**Selecting a crystal by its volume per atom from among crystals of space group Immm**

Calculations with TPSS in VASP are used to identify which of 8 crystals of space group Immm has a volume per atom of 24.88 Å³, to within 0.60 Å³. They are done one candidate at a time. For all candidates, the mean atomic mass is known in advance:

```
candidate  mean atomic mass (u)
ZrTi3O8                    30.2
Sr2PdS3                    63.0
Sr2PdSe3                   86.4
Sr2PdO3                    54.9
Mg6SiGe2                   35.5
Mg6SiSn2                   45.7
Sn5SeS4                    80.1
HfTi3O8                    37.5
```

Since earlier results for crystals of space group Immm show that a higher mean atomic mass mostly comes with a larger volume per atom, the candidates are chosen with this in mind. The search opens with Sr2PdO3. Its volume per atom is 15.25 Å³. This is too low, so a crystal with a higher mean atomic mass is chosen next: Sn5SeS4, with a mean atomic mass of 80.1 u. It gives 25.15 Å³. The result falls within the tolerance, and the search among the crystals stops here after two runs.